## Screening crystals that contain titanium for a given heat capacity at 300 K

Among 11 crystals that contain titanium, which reaches a heat capacity at 300 K of 21.16 J/(K·mol of atoms) to within 0.30 J/(K·mol of atoms)? Calculations with UPET at the PET-OMAD-S level, one crystal at a time, decide it. Earlier calculations give the volume per atom of each candidate:

| candidate | structure | volume per atom (Å³) |
|---|---|---|
| MgTi3B8 | P6/mmm | 8.58 |
| TiCoSi | Pnma | 12.63 |
| Sc2TiB6 | R-3m | 9.31 |
| HfTi3N4 | Pm-3m | 9.90 |
| TiZn3 | Cu3Au type | 14.31 |
| MgTiB4 | Pmmm | 8.85 |
| HfTi3B8 | P6/mmm | 8.76 |
| TiB | Pnma | 10.40 |
| TiAlCu | P3m1 | 14.35 |
| HfTi2CN2 | I4/mmm | 10.35 |
| TiRu | CsCl type | 14.10 |

Earlier results show that, for crystals that contain titanium, the heat capacity at 300 K is mostly higher when the volume per atom is larger. This guides which candidate comes next.

We start with HfTi3B8, which gives 15.45 J/(K·mol of atoms).

Too low. Next is TiCoSi, with the larger volume per atom of 12.63 Å³, giving 21.72 J/(K·mol of atoms).

Too high. Next is TiB, with the smaller volume per atom of 10.40 Å³, giving 17.98 J/(K·mol of atoms).

After three runs, the search stops without a find. Going by the results and the search rule, the volume per atom should be between 10.40 Å³ and 12.63 Å³, and none of the remaining candidates has a value in that range. The closest was TiCoSi, with 21.72 J/(K·mol of atoms).